The electron affinity across films that contain aluminium and the search for a match

Using LDA in GPAW, we went through 9 films that contain aluminium one candidate at a time, looking for one with an electron affinity of 3.6 eV, within 0.1 eV. The crystal structures had been relaxed with HSE06 before these calculations.

The band gap of each candidate is known from earlier calculations and is listed below.

| candidate | crystal structure | film | band gap (eV) |
|---|---|---|---|
| AlWO4(110) | C2/m | 14.5 Å | 0.72 |
| AlBPN(11-20) | P3m1 | 7.9 Å | 1.75 |
| CaAl2O4(010) | P2_1/m | 9.4 Å | 4.03 |
| ZnAlSbTe(11-20) | R3m | 4.3 Å | 1.85 |
| ZnAlPS(11-20) | R3m | 13.4 Å | 1.78 |
| SrAlGaSe4(101) | P4/nbm | 12.0 Å | 1.81 |
| AlSiP3(001) | Pnma | 9.1 Å | 0.23 |
| InAlN2(100) | Pna2_1 | 8.6 Å | 1.06 |
| AlGa2As2P(010) | Imm2 | 5.9 Å | 0.38 |

We are guided by earlier results for films that contain aluminium, in which a larger band gap mostly came with a smaller electron affinity.

1. The search starts with InAlN2(100), which gives 4.6 eV.
2. The value lies above the target, so we move to ZnAlSbTe(11-20), whose larger band gap of 1.85 eV should help. It gives 3.5 eV.

The result falls within the tolerance, so this is the crystal the search was after.